Out of 9 crystals that contain iodine we seek one whose minimum direct gap is 2.1 eV to within 0.1 eV, computing the minimum direct gap for one candidate at a time with PBEsol in Quantum ESPRESSO 7.5. The following values of formation energy come from earlier calculations on the candidates.

| candidate | structure | formation energy (eV/atom) |
|---|---|---|
| BaSrI2F2 | P2_1/m | -2.93 |
| NaI | rock salt | -1.42 |
| PtI2 | P2_1/c | -0.35 |
| Cs2SnPbI6 | P4/m | -1.16 |
| CsRbI2 | P-3m1 | -1.66 |
| Ca2AsI | R-3m | -1.51 |
| PbI2 | rutile | -0.78 |
| Ca2IN | R-3m | -1.36 |
| Cs2ZnSnI6 | P4/m | -1.09 |

In earlier results for crystals that contain iodine, those with a higher formation energy mostly had a smaller minimum direct gap. This trend is used to decide which candidate to try next.

1. The first candidate is NaI, with a minimum direct gap of 3.6 eV.
2. The result lies above the target, which points to a higher formation energy. The next candidate is PbI2, with -0.78 eV/atom, and it gives 2.1 eV.

PbI2 is the crystal sought, with a value of 2.1 eV against a target of 2.1 eV, found after two runs.